# Which of the crystals of three elements has the wanted Debye temperature

Which of these 9 crystals of three elements comes to a Debye temperature of 569 K, within 10 K? Each is calculated in turn with r2SCAN using VASP 6.6.1. Previous calculations supply the following values of mean nearest-neighbour distance:

<table>
<tr><th>candidate</th><th>structure</th><th>mean nearest-neighbour distance (Å)</th></tr>
<tr><td>In2BiP</td><td>P-4m2</td><td>2.6860</td></tr>
<tr><td>BaCu2S2</td><td>I4/mmm</td><td>2.5653</td></tr>
<tr><td>Hf3AlN</td><td>Cmcm</td><td>2.3586</td></tr>
<tr><td>ScAuSn</td><td>half-Heusler</td><td>2.8013</td></tr>
<tr><td>TiAlRu2</td><td>Heusler</td><td>2.6226</td></tr>
<tr><td>AlIn5N6</td><td>P31m</td><td>2.0444</td></tr>
<tr><td>NbCu3Se4</td><td>I-42m</td><td>2.4130</td></tr>
<tr><td>NbGaO4</td><td>P2/c</td><td>1.9199</td></tr>
<tr><td>In2AsP</td><td>R3m</td><td>2.5805</td></tr>
</table>

Among crystals of three elements, a larger mean nearest-neighbour distance has mostly gone with a lower Debye temperature in earlier results, and the search uses this.

1. The calculation for In2AsP, the first candidate, gives 274 K.
2. Too low. The next candidate should have a smaller mean nearest-neighbour distance, so we take NbGaO4 (1.9199 Å). Its result is 571 K.

With a value this close to the target of 569 K, this crystal is the answer, found after two runs.